# Crystals that contain aluminium screened for a target estimated Vickers hardness

Among 9 crystals that contain aluminium, one with an estimated Vickers hardness of 3.6 GPa to within 0.3 GPa was sought. Candidates were calculated one at a time with PBEsol in VASP 6.6.1. Listed below is the mean nearest-neighbour distance for each candidate, as known from earlier calculations.

```
candidate         mean nearest-neighbour distance (Å)
Al8SbAs7 (Pmm2)                                2.4705
GaAl3As4 (P-4m2)                               2.4581
Al4SbAs2P (Pm)                                 2.4421
AlB4As2P3 (R3m)                                2.0312
Al3InSb4 (R3m)                                 2.6844
InAlSb2 (R3m)                                  2.7066
AlGa2BP2N2 (Pm)                                1.8581
Al2PN (P-4m2)                                  2.0581
Al3InP4 (P-4m2)                                2.3931
```

Since, for crystals that contain aluminium, a larger mean nearest-neighbour distance has mostly been found together with a lower estimated Vickers hardness, this trend served as a guide for the choice.

Calculation starts with Al4SbAs2P, which gives 5.6 GPa.

As the value is above the target, Al3InSb4 is chosen next for its larger mean nearest-neighbour distance of 2.6844 Å, and it gives 4.0 GPa.

The value lies above the target. The search therefore moves to InAlSb2, whose mean nearest-neighbour distance of 2.7066 Å is larger, and obtains 3.7 GPa.

Hence this crystal is the one being looked for, and no further candidates need to be examined.